Among 11 crystals that contain tellurium, the aim was to find one with a band gap of 0.30 eV, within 0.06 eV. Each candidate was calculated separately with optB88-vdW in SIESTA 5.4.2. All crystals had first been relaxed with PBEsol, and these structures were then used for the calculations. The mean atomic mass of each candidate was already known and is listed in the following table.

```
candidate,structure,mean atomic mass (u)
Sb4TeSe,P-3m1,116
Nb2Te3,C2/m,114
GeTe,R3m,100
PdPtTe4,C2/m,135
LiIn2CuTe4,I-4,101
Sc2GeTe2Se2,Imm2,82
Ta2Te2Se,Pm,139
Ge3SnTe4,Pm,106
Mg3TeSeS,P3m1,52
TaTe4,P4/mcc,138
MgCdTe2,I-42d,98
```

Earlier results for crystals that contain tellurium showed that those with a higher mean atomic mass mostly had a smaller band gap, and this was used to guide the choice of candidates.

The search began with TaTe4. Its band gap came out as 0.00 eV. Because the result was too low, the search turned to a lower mean atomic mass. PdPtTe4, with a mean atomic mass of 135 u, gave 0.00 eV. The value was too low. The next candidate therefore had a lower mean atomic mass: Sb4TeSe, with 116 u, which gave 0.00 eV. This was too low, so a crystal with a lower mean atomic mass was chosen next: Ge3SnTe4, whose mean atomic mass was 106 u. It gave 0.27 eV. This matched the target of 0.30 eV, and the search was stopped.